### Determination of the strain along [100] under uniaxial stress that gives Si3Ge5 (Pmm2) a specified uniaxial stress

Calculations with PBEsol in GPAW 26.7.0 are used to find the strain along [100] under uniaxial stress that brings the uniaxial stress of Si3Ge5 (Pmm2) to 1.1 GPa within 0.2 GPa. Calculations are available only at the following settings: -1.5, -0.75, +0.75 and +1.5 %.

A first calculation at -0.75 % yields -1.0 GPa. The value so far is too low. Since more stretching needs more tensile stress, the next run uses +0.75 %, which gives 1.0 GPa. The result is close enough to the target, and the search stops after two runs.